The search described here concerns the biaxial strain in the (0001) plane at which the in-plane stress of Hf5Ga3 (P6_3/mcm) attains −4.29 GPa, allowing a deviation of 0.70 GPa. It relies on calculations with r2SCAN, run in VASP. Results can be obtained at -2.4, -1.2, +1.2 and +2.4 %, and at no other settings.

An initial calculation at −2.4 % yields −8.13 GPa. The result so far is too low. The relation that more stretching needs more tensile stress determines the side on which the search continues, and the calculation at −1.2 % yields −3.85 GPa.

At −1.2 %, the calculation gives −3.85 GPa, which meets the target. This completes the search after two runs. The exact target of −4.29 GPa would, according to interpolation between the runs, be attained at about −1.32 %.